Calculations with PBE+D3(BJ) in VASP, done for one candidate at a time, are used to find which of 11 crystals that contain indium has a maximum zone-centre phonon frequency without LO shift of 116 cm⁻¹, within 20 cm⁻¹. Known values of mean nearest-neighbour distance, from earlier calculations, are collected in the table below for all candidates.

| candidate | mean nearest-neighbour distance (Å) |
|---|---|
| Ga2In2TeSe3 (P3m1) | 2.604 |
| InB3PN3 (Pmm2) | 1.586 |
| GaInO2 (P-6m2) | 2.045 |
| GaIn3S4 (Pm) | 2.455 |
| GaInN2 (P-4m2) | 2.025 |
| InN (zinc blende) | 2.172 |
| Ga3InSe4 (P3m1) | 2.514 |
| InAs (rock salt) | 2.836 |
| In2Cu (I4/mmm) | 2.835 |
| In4Te2SeS (Cm) | 2.670 |
| InAg (WC type) | 2.940 |

For crystals that contain indium, earlier results point to a trend: a larger mean nearest-neighbour distance mostly comes with a lower maximum zone-centre phonon frequency without LO shift. The choice of candidates follows it.

Starting with GaInO2, the calculation gives 461 cm⁻¹.

This is too high, so a crystal with a larger mean nearest-neighbour distance comes next: GaIn3S4, whose mean nearest-neighbour distance is 2.455 Å. It gives 325 cm⁻¹.

The next candidate, In4Te2SeS, has a larger mean nearest-neighbour distance (2.670 Å), as the last result was too high. It gives 263 cm⁻¹.

For In2Cu, chosen for its larger mean nearest-neighbour distance of 2.835 Å after a result that was too high, the calculation gives 130 cm⁻¹.

This is the crystal that was looked for, and the search ends here.